## Co3NiSi4 (R3): dependence of the density on pressure

Calculations with r2SCAN in VASP were used to find the pressure that brings the density of Co3NiSi4 (R3) to 6.83 g/cm³ within 0.01 g/cm³. The computed settings are restricted to 0, 1.5, 3 and 6 GPa.

The search starts at 0 GPa, with a result of 6.78 g/cm³. The value obtained so far is too low, and pressure raises the density. The search therefore moved to 1.5 GPa, where the result is 6.83 g/cm³. The deviation from the target of 6.83 g/cm³ is within the tolerance, and the search ends after two runs.